The question is at which uniaxial strain along x the pressure of WSe2 (P6_3/mmc) reaches 2.48 GPa, within 0.10 GPa. This is answered by calculations with PBEsol in the unnamed code. The available settings are limited to -3, -2.4, -1.8, -1.2 and −0.6 %.

Starting at −1.2 %, the result is 1.20 GPa. The value so far is too low. Since stretching a crystal lowers the pressure in it, the next run uses −2.4 %, which gives 2.52 GPa. The result is close enough to the target of 2.48 GPa, and two runs were needed in total. Interpolating between the runs, a value of exactly 2.48 GPa is estimated at about −2.364 %.